Finding the pressure that gives Bi2Sb2Se3S3 (R3m) a target change in volume per atom

Which pressure brings the change in volume per atom of Bi2Sb2Se3S3 (R3m) to −3.67 %, within 0.40 %? The answer is sought with PBE+D3(BJ) in VASP. Calculations are available only at the following settings: 1, 2, 3 and 4 GPa.

We start at 3 GPa and obtain −6.06 %. The value is below the target, but the direction is not yet known, so we try 4 GPa. This gives −7.55 %.

Drawing a straight line through the last two results puts the target near 1.4 GPa. At the nearest setting, 1 GPa, the result is −2.45 %. The last two runs, joined by a straight line, point to about 1.7 GPa. The run at 2 GPa, the nearest setting, gives −4.40 %. No setting meets the tolerance. The target of −3.67 % lies between the results for the neighbouring settings 1 GPa and 2 GPa, but neither is close enough. The nearer one is 2 GPa, with −4.40 %. A straight line between the two results reaches the target at about 1.6 GPa.

The table below lists every run described above, in the order in which it was made.

| pressure (GPa) | change in volume (%) |
|---|---|
| 3 | −6.06 |
| 4 | −7.55 |
| 1 | −2.45 |
| 2 | −4.40 |